# Searching crystals that contain oxygen for a chosen volume per atom

Candidate by candidate, PET-OMat-S calculations in UPET test 14 crystals that contain oxygen for a volume per atom within 0.2 Å³ of 10.5 Å³.

The following table gives the known mean atomic mass of each candidate.

```
candidate          mean atomic mass (u)
YNbSi2O8 (I-4m2)                     30
Si3SnO8 (Immm)                       28
TeSeO6 (Pmma)                        38
Nb2B2SO7 (Cm)                        29
Li3InCo2O6 (C2/m)                    29
TaAlO4 (Cmc2_1)                      45
SrTi2PbO6 (P4mm)                     49
Co3NiPd2O6 (C2/m)                    45
Li2TaAsO6 (R-3)                      37
TaFeO4 (P2/c)                        50
BaSrMn2O6 (P-6m2)                    43
LuPO4 (P6_222)                       45
MnGa4FeO8 (F-43m)                    37
Y2MnFeO6 (Fm-3m)                     38
```

Earlier data on crystals that contain oxygen suggest that the mean atomic mass and the volume per atom rise together: a higher mean atomic mass mostly comes with a larger volume per atom. The choice of candidates follows this.

The first candidate is YNbSi2O8, and its volume per atom comes out at 11.4 Å³. To bring the value down, we try Nb2B2SO7, with a mean atomic mass of 29 u, which is lower. It returns 10.5 Å³. This is the crystal the search is after, found after two runs.